Out of 11 crystals that contain tellurium, which one has a density of 4.5 g/cm³, within 0.1 g/cm³? We calculate density one candidate at a time with PBE+D3(BJ) in VASP. What we do know up front is the mean atomic mass of every candidate:

\begin{tabular}{lrr}
\hline
candidate & structure & mean atomic mass (u) \\
\hline
Nb2TeSeS2 & R3m & 76 \\
Ti2PTe2 & R-3m & 76 \\
ZrTiTeSe3 & Pm & 84 \\
HfTeS & P3m1 & 113 \\
Ga2Te2Se & R-3m & 95 \\
SbAsTe2S & C2/m & 97 \\
Re2TeSe2S & P-3m1 & 115 \\
GaSb3Te2Se4 & R3m & 101 \\
In4TeSeC2 & R3m & 86 \\
Bi2Sb4Te7Se2 & C2/m & 130 \\
Sc8TeSe3 & P3m1 & 60 \\
\hline
\end{tabular}

Looking at earlier results for crystals that contain tellurium, we see that a higher mean atomic mass usually comes with a higher density. That tells us where to look. We start with Nb2TeSeS2, and its density comes out at 6.1 g/cm³. The value being too high, the search turns to Sc8TeSe3, which has a lower mean atomic mass (60 u). Its calculated value is 4.5 g/cm³. So this is the crystal we were looking for.